Biaxial strain in the (001) plane needed to reach a target mean nearest-neighbour distance in PtSb2 (Pa-3)

The task is to find the biaxial strain in the (001) plane at which PtSb2 (Pa-3) has a mean nearest-neighbour distance of 2.6557 Å, to within 0.0020 Å. The calculations use r2SCAN in the unnamed plane-wave code. Calculations are available only at the following settings: -2.25, -1.5, -0.75 and 0 %.

The first run, at -0.75 %, gives 2.6826 Å. Because stretching a crystal usually moves its atoms apart, a result that is too high tells us which side to search on. The next run uses -1.5 % and gives 2.6685 Å. A linear estimate from the last two results puts the target near -2.18 %. We run the closest available setting, -2.25 %, and obtain 2.6549 Å. That result is close enough to the target of 2.6557 Å, and no further runs are needed.

The complete set of runs described here is given in the table that follows, in chronological order.

```
strain (%)  mean nearest-neighbour distance (Å)
-0.75                                    2.6826
-1.5                                     2.6685
-2.25                                    2.6549
```